**Searching crystals that contain magnesium for a target refractive index**

Which of 12 crystals that contain magnesium has a refractive index of 1.42, within 0.04? Candidates are calculated one at a time with r2SCAN using the unnamed code.

The table below lists the band gap of each candidate. These values come from earlier calculations.

| candidate | band gap (eV) |
|---|---|
| Mg4BeCdTe6 (Cm) | 2.8 |
| La2MgHfO6 (R-3) | 4.9 |
| MgGeAsP (I2_12_12_1) | 1.6 |
| MgSiSe3 (R-3) | 1.1 |
| MgHfF6 (R-3) | 8.4 |
| MgCdTe2 (Pmc2_1) | 2.1 |
| Mg2ZnHgTeS3 (Cm) | 1.8 |
| MgTe (wurtzite) | 3.2 |
| Ca2Mg4Te3S3 (C2/m) | 1.9 |
| MgPb2Br6 (P-31m) | 2.7 |
| MgCu2SiS4 (I-42m) | 2.1 |
| MgTa2O6 (C2/m) | 5.0 |

Earlier results for crystals that contain magnesium show a trend. Those with a larger band gap mostly have a lower refractive index. This trend guides the choice of candidates.

1. The first candidate is Ca2Mg4Te3S3. Its refractive index comes out as 2.40.
2. This lies above the target. Next is MgTa2O6, whose band gap is larger, at 5.0 eV. Its result is 1.96.
3. This is too high. So a crystal with a larger band gap is next: MgHfF6, with 8.4 eV. It gives 1.39.

The search is complete after three runs. This crystal meets the target.